Calculations with PBE+D3(BJ) in GPAW 26.7.0 were made one candidate at a time to find which of 12 sheets that contain bismuth had an ionisation energy of 6.236 eV, with a tolerance of 0.060 eV.

For each candidate, the band gap was available from previous calculations, as the table shows.

| candidate | form | band gap (eV) |
|---|---|---|
| Bi2Sb4Te6Se3 | 2 layers | 0.4 |
| BiSb3Te5Se | single layer | 0.7 |
| Bi2PICl2 | single layer | 1.2 |
| BiSbTe3 | turned 180°, Te over a deeper Te | 0.5 |
| BiI3 | 4 layers | 2.4 |
| NbBiSe2S2 | single layer | 0.3 |
| Bi4AsTe4Cl | single layer | 0.3 |
| Bi2Se3 | parallel, Se over Se | 0.7 |
| BiIO | single layer | 1.6 |
| Bi4TeSe5 | 2 layers | 0.5 |
| Bi2TeSe2 | turned 180°, Se over Se | 0.9 |
| BiBr3 | single layer | 3.0 |

Previous results had indicated that, among sheets that contain bismuth, a larger band gap usually meant a higher ionisation energy, and candidates were chosen with this in view.

For BiBr3, the first candidate, the ionisation energy was 7.143 eV.

This was too high, so a crystal with a smaller band gap was taken next: BiI3, whose band gap was 2.4 eV. It gave 6.336 eV.

The value lay above the target. The next candidate therefore had a smaller band gap: BiIO, with 1.6 eV, which gave 6.265 eV.

It was thus the crystal that had been looked for, with a result matching the target of 6.236 eV.